Here we have 13 crystals of space group Cm, and we want the one whose volume per atom is 10.0 Å³, give or take 0.8 Å³. The volume per atom of each candidate gets calculated with PET-OMAD-S in UPET, one after the other.

Each candidate comes with a known mean atomic mass:

```
candidate      mean atomic mass (u)
Ga3In3Sb2AsP3                  80.4
AlIn3As2P2                     72.9
Mg2Hg2Te3Se                   113.9
Sc4InB2N7                      29.6
YScAlN3                        33.8
ScNbGe2Te8                    108.7
Sc4GaInN6                      37.4
ZnCd3TeSe2S                    90.0
Al3B3Sb2N4                     34.4
AlGa3Te2S4                     62.0
Tl2CdSnSb4                    140.9
CdH2O2                         29.3
LuAlGa2O6                      43.7
```

So for crystals of space group Cm, earlier results say the mean atomic mass and the volume per atom mostly rise together. A higher mean atomic mass tends to mean a larger volume per atom, and we pick on that basis.

First up is Sc4GaInN6, at 11.1 Å³.

That is too high, so a crystal with a lower mean atomic mass comes next: YScAlN3, with a mean atomic mass of 33.8 u. It gives 11.2 Å³.

So YScAlN3 is a step the wrong way, which tells us there's more to this than the mean atomic mass. To bring the value down, a lower mean atomic mass was needed. CdH2O2, with a mean atomic mass of 29.3 u, came next and gave 9.8 Å³.

Here we have it: this crystal is the one we wanted.